Which biaxial strain in the (100) plane gives InAuSn3 (Cc) the mean nearest-neighbour distance we want

So for InAuSn3 (Cc), we're looking for the biaxial strain in the (100) plane where the mean nearest-neighbour distance comes out at 2.910 Å, within 0.001 Å. The runs are PBE, done in VASP. We can't pick any setting we like. We can run at -0.5, 0, +0.5 and +1 %, and only there.

The first run is at 0 %, and it gives 2.904 Å.

The last value was too low. We know stretching a crystal usually moves its atoms apart. That tells us the side to search. +0.5 % is next, and it gives 2.906 Å.

That step went the right way, but not far enough. So we go further, to +1 %. We get 2.910 Å.

Close enough to 2.910 Å. We can stop.